## Crystals of space group Cmmm screened for Fermi velocity

The question is which of 16 crystals of space group Cmmm has a Fermi velocity of 9.42 ×10⁵ m/s, within 0.40 ×10⁵ m/s. I calculated the Fermi velocity for one candidate at a time, with PBEsol in VASP.

From earlier calculations we have the mean nearest-neighbour distance for each candidate:

\begin{tabular}{lr}
\hline
candidate & mean nearest-neighbour distance (Å) \\
\hline
Fe3Co & 2.41 \\
FeNi3 & 2.46 \\
Fe2CoNi & 2.47 \\
ZnAl & 2.64 \\
FePt3 & 2.72 \\
AgSn3 & 3.18 \\
HfTiSi2 & 2.63 \\
NbAl & 2.80 \\
Cr3Ge & 2.41 \\
Co2WMo & 2.61 \\
TiTaAl2 & 2.80 \\
Fe3Pd & 2.59 \\
FePd3 & 2.70 \\
TiNbAl2 & 2.79 \\
NbRe3 & 2.68 \\
AlGe & 2.82 \\
\hline
\end{tabular}

Earlier results tell us something about crystals of space group Cmmm. When the mean nearest-neighbour distance is larger, the Fermi velocity is mostly higher too. I relied on that.

I started with Cr3Ge, which gives 3.14 ×10⁵ m/s. Too low, so I picked FePt3, whose mean nearest-neighbour distance is larger at 2.72 Å. Its result is 3.70 ×10⁵ m/s. The result is below the target. I moved to a crystal with a larger mean nearest-neighbour distance, AgSn3 with 3.18 Å. It comes out at 9.28 ×10⁵ m/s. That settles it, after three runs in total.